The question was at which strain along [001] under uniaxial stress the minimum direct gap of GaInN2 (P-4m2) reached 1.182 eV, within 0.008 eV. We answered it with HSE06@PBE calculations in GPAW. The crystal structures had been relaxed with PBEsol before these calculations. Runs were possible only at 0, +1.5, +3 and +4.5 %.

A first run at 0 % came out at 1.347 eV. The first run had used the setting at one end of the range. Its result was too high. Only settings on one side were left. The next was +3 %. It gave 1.246 eV.

From the last two runs, a straight line gave about +4.9 %. We took +4.5 %, the closest available. It gave 1.187 eV. This was within the tolerance. The search stopped.